The aim is to find, among 9 crystals that contain iodine, one with a bulk modulus of 87 GPa, within 3 GPa. Candidates are calculated one at a time with PET-OMat-S in UPET.

The table below lists the formation energy of each candidate, taken from earlier calculations.

| candidate | formation energy (eV/atom) |
|---|---|
| CaMg2CdI2N2 (Cmm2) | -0.6452 |
| Ti2PI (P-6m2) | -0.6842 |
| Co2PI (P-6m2) | -0.0007 |
| Pd2Sb2PI (P2_1) | -0.2182 |
| AgAuI2 (R3m) | -0.2109 |
| KGeI3 (cubic perovskite) | -0.8522 |
| Cs2SnPbI6 (P4/m) | -1.1187 |
| Li2IBr (P4/mmm) | -1.4548 |
| Mg2AsI (P3m1) | -0.7743 |

The choice is guided by earlier results for crystals that contain iodine: those with a higher formation energy mostly have a higher bulk modulus.

The search begins with Li2IBr, which gives 21 GPa. Since the result is too low, Ti2PI is chosen for its higher formation energy (-0.6842 eV/atom). It gives 86 GPa. Here the result falls within the tolerance, identifying this crystal as the one looked for.